Target: a band gap of 2.048 eV (tolerance 0.050 eV) for AlCdSbTe (R3m), to be reached by adjusting the share of Al replaced by Ga. Method MVS, code VASP 6.6.1. The crystal structures had been relaxed beforehand with HSE06. No settings other than 0, 33.3, 66.7 and 100 % can be run.

The first run, at 0 %, gives 2.318 eV. Too high at the extreme setting, so the next run moves inward. At 66.7 % the result is 1.678 eV.

The last two results, joined by a straight line, reach the target at about 28 %. At 33.3 %, the nearest available setting, the result is 2.029 eV. This is within the tolerance, and the search ends after three runs.